Locating the biaxial strain in the (0001) plane that yields a desired density for TiSn2Se2S4 (P-3m1)

We determine the biaxial strain in the (0001) plane at which TiSn2Se2S4 (P-3m1) attains a density of 4.727 g/cm³ to within 0.010 g/cm³, using PET-MAD-S 1.6+D3(BJ) in UPET 0.3.1. The accessible settings are restricted to -1.6, -0.8, 0, +0.8 and +1.6 %.

A first calculation at 0 % returns 4.624 g/cm³. −0.8 % is chosen next because the value is too low and stretching a crystal usually lowers its density. This run gives 4.677 g/cm³. Linear estimation from the two latest runs gives about −1.55 %. The nearest available setting is −1.6 %, which returns 4.732 g/cm³. This lies within the tolerance, and the search ends after three runs.